The question now is at which biaxial strain in the (001) plane the strain normal to the plane of Co9S8 (Fm-3m) reaches 1.5 %, to within 0.2 %. I answer it with PBEsol calculations in VASP 6.6.1. Keep in mind that the only settings I am able to compute are -2, -1, +1 and +2 %.

My first calculation is at +1 %. It gives −0.7 %. Since the value is too low and a crystal that is stretched in a plane usually gets thinner across it, I shift to −1 %. The result there is 0.8 %. A straight line through the last two runs reaches the target at about −1.9 %. The nearest setting available is −2 %, which gives 1.6 %. The result lies within the tolerance of the target, so I am done after three runs.